The question is at which biaxial strain in the (001) plane the band gap of Ga2O3 (C2/m) reaches 1.86 eV, within 0.03 eV. I answered it with PBEsol calculations in VASP. Runs are limited to 0, +1.2, +2.4 and +3.6 %, and no other settings are available.

At 0 %, the first calculation comes out at 2.21 eV.

That first value was too high, and because it came from the setting at the edge of the range, there's just one direction left to try. +2.4 % came next and gave 1.85 eV.

That's within the tolerance, so the search is done.